**Working out the pressure needed for a given density in AlPb2BiO6 (Fm-3m)**

The question was at which pressure the density of AlPb2BiO6 (Fm-3m) would reach 9.905 g/cm³, within 0.040 g/cm³, and we answered it with SevenNet-l3i5 calculations in SevenNet. Only the settings 0, 4, 8 and 12 GPa are admissible for the calculations.

The first run, at 0 GPa, gave 9.331 g/cm³. Since pressure raises the density, and our value was too low, we went to 4 GPa next. It came out at 9.572 g/cm³. Going by a straight line through the two latest results, the target sat at roughly 9.5 GPa. The closest setting on offer was 8 GPa, which came out at 9.785 g/cm³. Joining the last two results with a straight line pointed to about 10.3 GPa for the target. The run at 12 GPa, the nearest available setting, gave 9.981 g/cm³. No available setting gave a result within the tolerance of the target. The two neighbours 8 GPa and 12 GPa straddled 9.905 g/cm³, and 12 GPa was the closer of them, with 9.981 g/cm³. A straight line through both results crossed the target near 10.4 GPa.